**Finding a crystal with a wanted ionisation energy among films that contain germanium**

The aim is to find, among 12 films that contain germanium, a crystal whose ionisation energy is 5.942 eV within 0.100 eV. Each candidate is calculated in turn with r2SCAN in VASP. Geometries come from a prior relaxation with PBEsol.

The table lists the band gap for each candidate, taken from earlier calculations.

<table>
<tr><th>candidate</th><th>crystal structure</th><th>film</th><th>band gap (eV)</th></tr>
<tr><td>PtGeO3(010)</td><td>Cc</td><td>17.6 Å</td><td>0.66</td></tr>
<tr><td>Hg5Si2Ge3S5(11-20)</td><td>–</td><td>9 Å, Si at the surface</td><td>0.72</td></tr>
<tr><td>ZrPtGe(110)</td><td>half-Heusler</td><td>4.3 Å</td><td>0.22</td></tr>
<tr><td>SiGe5C6(10-10)</td><td>P31m</td><td>14.3 Å</td><td>0.38</td></tr>
<tr><td>Ag2GeS3(100)</td><td>Cmc2_1</td><td>5.8 Å</td><td>1.86</td></tr>
<tr><td>Zn2GeSn2O8(100)</td><td>C2/m</td><td>15.6 Å</td><td>2.24</td></tr>
<tr><td>ZnGeAs2(11-20)</td><td>R3m</td><td>4.0 Å</td><td>1.20</td></tr>
<tr><td>GeO2(001)</td><td>rutile</td><td>4.3 Å</td><td>0.99</td></tr>
<tr><td>Ge4Te2SeS(010)</td><td>Cm</td><td>10.0 Å</td><td>0.75</td></tr>
<tr><td>MgGeAs2(110)</td><td>I-42d</td><td>8.4 Å</td><td>1.05</td></tr>
<tr><td>GeTe(11-20)</td><td>R3m</td><td>10.4 Å</td><td>0.62</td></tr>
<tr><td>SiGe(110)</td><td>zinc blende</td><td>9.8 Å, H-capped</td><td>1.32</td></tr>
</table>

For films that contain germanium, earlier results show that the ionisation energy is mostly higher when the band gap is larger, so the next candidate is chosen with that in mind.

ZrPtGe(110) comes first. Its ionisation energy is 4.040 eV. Too low, so the search moves to a larger band gap. SiGe(110), at 1.32 eV, gives 4.675 eV. The result is too low. Next is Ag2GeS3(100), whose band gap is larger at 1.86 eV, and it gives 5.848 eV. Its result matches the target of 5.942 eV within the tolerance, and the search stops after three runs.